Finding a crystal with a given mean nearest-neighbour distance among crystals of space group R-3m

In this example we search among 12 crystals of space group R-3m. The goal is a mean nearest-neighbour distance of 2.892 Å, within 0.020 Å. We run vdW-DF-C09 calculations in SIESTA 5.4.2, one candidate after another. The mean atomic mass does not need to be calculated. The table below gives it for every candidate.

```
candidate,mean atomic mass (u)
MgZnTe2,86
PtRh,149
Sb10S3,101
Zr5Al2C3,55
CdCl2,61
MoS2,53
ZnCl2,45
Zr5C2N3,52
HgCl2,90
Nb2MoB6,39
ZrS2,52
NiBr2,73
```

Here is a useful pattern from earlier results. Among crystals of space group R-3m, the mean nearest-neighbour distance is mostly larger when the mean atomic mass is higher. This guides the search. The first candidate is Zr5Al2C3. Its mean nearest-neighbour distance comes out as 2.431 Å. The value lies below the target. The next candidate should have a higher mean atomic mass. Sb10S3 has 101 u, and it gives 2.879 Å. So this crystal matches the target of 2.892 Å. We can stop the search now.